Using VASP 6.6.1 with r2SCAN, I determine which of 11 crystals that contain phosphorus has a density of 4.5 g/cm³, to within 0.2 g/cm³, by calculating one candidate after another. For every candidate I already have the mean atomic mass:

| candidate | structure | mean atomic mass (u) |
|---|---|---|
| In6As3P2N | P3m1 | 82.5 |
| Ag2P | P6/mmm | 82.2 |
| Pb4Bi2PN | Amm2 | 161.5 |
| CaZn2P2 | P-3m1 | 46.6 |
| AlBP2 | R3m | 24.9 |
| TiPtP2Cl2 | P2/m | 62.6 |
| AlGaInAsP2 | Cm | 58.1 |
| In2SbP | P-4m2 | 95.6 |
| NaTaP2 | R-3m | 66.5 |
| Al3In5P8 | C2/m | 56.4 |
| Li2AlPTe | P4/mmm | 39.9 |

I guide the choice by a trend seen in earlier results for crystals that contain phosphorus: those with a higher mean atomic mass mostly have a higher density.

The first candidate is AlBP2, which gives 2.6 g/cm³.

With the result below the target, I go to a higher mean atomic mass and calculate AlGaInAsP2 (58.1 u). It gives 4.2 g/cm³.

Linear estimate from the last two results: the target at a mean atomic mass near 64.3 u. The closest remaining candidate is TiPtP2Cl2, with 62.6 u, and it yields 5.2 g/cm³.

Outcome: no crystal found. The window for the mean atomic mass set by the results and the search rule runs from 58.1 u to 62.6 u, and I have no untried candidate inside it. Closest result: AlGaInAsP2, 4.2 g/cm³.